We search for the thickness of a film with (110) faces that sets the density of states near the Fermi level of TiN (rock salt) to 0.567 states/eV per atom within 0.007 states/eV per atom. Each run uses PBE in Quantum ESPRESSO 7.5. Calculations are available only at 4.5, 6, 7.5 and 9 Å.

At 6 Å, the first calculation yields 0.551 states/eV per atom.

This is below the target. We probe a second setting, 7.5 Å, to find the trend. The result is 0.513 states/eV per atom.

The step moved the value away from the target. A run at 4.5 Å, on the opposite side, returns 0.568 states/eV per atom.

It matches 0.567 states/eV per atom within the tolerance. The search ends after three runs.